# Finding the biaxial strain in the (11-20) plane that gives ScBO3 (R-3c) the wanted mean nearest-neighbour distance

Goal: find the biaxial strain in the (11-20) plane at which the mean nearest-neighbour distance of ScBO3 (R-3c) is 1.5413 Å, give or take 0.0006 Å. The calculations are done with PBE in VASP. The available settings are -2, -1, 0, +1 and +2 %, and no others can be run.

Our first run is at 0 %, with a result of 1.5399 Å. So far the result is too low. The physics helps here: stretching a crystal usually moves its atoms apart. Following that, we go to +1 %, which gives 1.5416 Å. With that, the result is inside the tolerance and no further runs are needed. Interpolating between the runs, we would expect exactly 1.5413 Å at about +0.82 %.